**Finding a target minimum direct gap in crystals that contain zinc**

Among 12 crystals that contain zinc, we look for a minimum direct gap of 1.38 eV within 0.10 eV. Candidates are run one after another, with r2SCAN+rVV10 in VASP 6.6.1. Before the calculations, the structures were relaxed with PBEsol.

Each candidate's mean atomic mass is given here:

```
candidate           mean atomic mass (u)
BaZnAsF (P4/nmm)                      74
Zn2TeS (R3m)                          73
ZnS (wurtzite)                        49
Ca2ZnN2 (I4/mmm)                      35
La2ZnSiO6 (P4/mmm)                    47
MgZn2O3 (I-4m2)                       34
ZnGa2GeO6 (I4/m)                      37
ScZnAlO4 (R3m)                        29
ZnCdSnO4 (Pmc2_1)                     51
ZnAlInO4 (R3m)                        39
MgZnO2 (R3m)                          30
Zn2SiGeN4 (P2_1)                      36
```

We use a trend from earlier results for crystals that contain zinc: where the mean atomic mass is higher, the minimum direct gap is mostly smaller. For Zn2SiGeN4, the first candidate, the minimum direct gap is 3.16 eV. Too high. Next is Zn2TeS, whose mean atomic mass is higher, at 73 u. The result is 0.76 eV. This is too low, so we pick a crystal with a lower mean atomic mass: ZnCdSnO4, at 51 u. It gives 1.34 eV. That matches 1.38 eV. The search ends after three runs.